We want to find which of 9 crystals that contain tin has an effective hole mass of 0.25 mₑ, within 0.06 mₑ. We calculate the effective hole mass for one candidate at a time with PBE+D3 in CP2K 2026.2. The crystal structures come from an earlier relaxation with PBE. The following table shows the band gap of the candidates, which earlier calculations provide.

| candidate | band gap (eV) |
|---|---|
| ZnSnO3 (R32) | 1.0 |
| Si6GeSnC8 (Cm) | 0.9 |
| Si7SnC8 (R3m) | 0.5 |
| Si3GeSn2N8 (Pm) | 1.9 |
| Zn2GeSnN4 (Pc) | 0.8 |
| GeSnN2 (Ima2) | 0.8 |
| SiGeSn2O8 (P3) | 2.6 |
| SnPbO3 (R32) | 1.4 |
| ZnHgSnTe3 (P3m1) | 0.4 |

Earlier results show a trend for crystals that contain tin. When their band gap is larger, their effective hole mass is mostly larger as well, so I let this guide the choice.

1. The search opens with SiGeSn2O8, which gives 3.02 mₑ.
2. To bring the result down, we look for a crystal with a smaller band gap. ZnHgSnTe3, at 0.4 eV, gives 0.23 mₑ.

This matches 0.25 mₑ within the tolerance, so the search ends here after two runs.